At what pressure does the Fermi velocity of MnTe (NiAs type) come to 2.75 ×10⁵ m/s? A result within 0.03 ×10⁵ m/s is accepted, and each run is made with PBEsol in Quantum ESPRESSO. It is assumed that runs are possible at 0, 2, 4 and 6 GPa and at no other settings.

At 0 GPa, the calculation yields 3.41 ×10⁵ m/s. The first run is made at an extreme setting and yields a value that is too high. The remaining settings all lie on one side of it, so 4 GPa is chosen next. The result is 2.97 ×10⁵ m/s. From a linear estimate based on the last two results, the target should be reached near 6.0 GPa. The run is therefore made at 6 GPa, the closest setting available, and 2.77 ×10⁵ m/s is obtained. The required value, 2.75 ×10⁵ m/s, is reproduced within the tolerance, and the search is concluded.